The question is at which share of Ga replaced by B the lattice parameter c of AlGa2In2Sb5 (C222_1) reaches 6.2874 Å, within 0.0200 Å. I answered it with PBEsol calculations in VASP. The calculations can only be done at 0, 25, 50, 75 and 100 %. Any answer has to come from that set.

First run: 50 %, giving 6.0960 Å.

That falls short of the target. To find the direction, the second run is at 75 %, giving 5.9817 Å.

A straight line through the last two runs hits the target at about 8 %. The nearest setting available is 0 %, which gives 6.2900 Å.

That sits within the tolerance of the target, so no further runs are needed. Total: three runs.

Here is the complete set of runs in the order they were made:

```
share replaced (%)   c (Å)
50                  6.0960
75                  5.9817
0                   6.2900
```